### Finding the share of As replaced by P that gives AlInAs2 (P-4m2) the wanted lattice parameter a

For AlInAs2 (P-4m2), I'm looking for the share of As replaced by P that gives a lattice parameter a of 4.17 Å ± 0.01 Å, using SevenNet-l3i5 in SevenNet 0.13.0. Calculations were possible at 0, 25, 50, 75 and 100 %, and at no other settings.

Starting at 100 % gives 4.04 Å.

First run: an extreme setting, and the value is too low. There is nothing further out in that direction, so the search moves the other way. 50 % gives 4.12 Å.

The last two runs, joined by a straight line, hit the target at roughly 19 %. 25 % is the nearest setting I can use, and it gives 4.17 Å.

That is within the tolerance, so the search stops here.